The aim is to find the thickness of a hydrogen-capped film with (110) faces giving Ge (diamond) a band gap of 1.8 eV, accurate to 0.1 eV. Each run is a PBE calculation in CP2K. The set of possible runs is fixed: 4, 6, 8 and 10.1 Å.

The first run, at 10.1 Å, gives 0.6 eV. The first run used the setting at one end of the range, and its value came out too low. That leaves only the settings on one side, so 6 Å is tried next. It gives 1.0 eV. The direction was right but the step too short. A run further on, at 4 Å, gives 1.8 eV. This meets the target of 1.8 eV within the tolerance, so no further runs are needed.